The task is to bring the band gap of BeTe (zinc blende) to 1.447 eV, within 0.020 eV, by changing the shear strain between [110] and [001]. Each run is a PBEsol calculation in the unnamed plane-wave code. The choice is limited to 0, +2.25, +4.5 and +6.75 %. A run at a setting in between is not possible.

The first setting is 0 %. It gives 1.836 eV. The first setting lies at the end of the range. Its value is too high. So the search continues on the one side that is left, with +4.5 %. This gives 1.592 eV.

We draw a straight line through the last two results. It meets the target near +7.2 %. We run at +6.75 %, the closest setting, and get 1.437 eV. This meets the target. The search is over after three runs.